This entry records a search for the biaxial strain in the (110) plane at which MnFeNiPt (P4mm) attains a density of 11.559 g/cm³ to within 0.020 g/cm³, using MACE-MPA-0 in MACE 0.3.16. Calculations for this entry are available only at -2.4, -1.6, -0.8 and 0 %.

Starting at 0 %, the calculation gives 11.348 g/cm³.

The value so far is too low, and since stretching a crystal usually lowers its density, the next setting to try is -0.8 %, which gives 11.430 g/cm³.

A linear estimate from the last two results puts the target near -2.06 %, so the next run is at -2.4 %, the closest setting available, and gives 11.609 g/cm³.

A straight line through the last two runs reaches the target at about -1.95 %. The nearest available setting is -1.6 %, which gives 11.517 g/cm³.

This search does not end in a match. The results for the neighbouring settings -2.4 % and -1.6 % lie on either side of the target of 11.559 g/cm³, each outside the tolerance. The nearer is -1.6 % at 11.517 g/cm³. By linear interpolation, the target corresponds to about -1.97 %.